The question addressed here is which strain along [001] under uniaxial stress yields a mean nearest-neighbour distance of 2.4759 Å for Si4Ge5Sn (I-4), within 0.0004 Å. It is answered by GFN1-xTB calculations in tblite. Runs can be carried out at -1.6, -0.8, 0, +0.8 and +1.6 % and at no other settings.

A first run at 0 % gives 2.4714 Å. The last value was found to be too low. This points to the side of +0.8 %, because stretching a crystal usually moves its atoms apart, and a value of 2.4736 Å was obtained with that setting. A linear estimate from the last two runs places the target at about +1.64 %. The calculation is therefore performed at +1.6 %, the closest available setting, and yields 2.4759 Å. The target value, 2.4759 Å, is thus reached within the tolerance, and the search was stopped.